**Reaching a target density in TaNO (C2/m) by adjusting the biaxial strain in the (001) plane**

This section asks what biaxial strain in the (001) plane brings the density of TaNO (C2/m) to 8.33 g/cm³. A tolerance of 0.02 g/cm³ applies, and the calculations use PBEsol in VASP. No settings other than 0, +1, +2 and +3 % can be run.

Starting at 0 %, the calculation returns 8.70 g/cm³. So far the value is too high. The relevant fact is that stretching a crystal usually lowers its density. Accordingly, +2 % is tried next. Its result is 8.45 g/cm³. A linear estimate from the last two results points to about +3.0 %. The closest setting that can be used is +3 %. It yields 8.32 g/cm³. This result is within the tolerance. No further run is needed.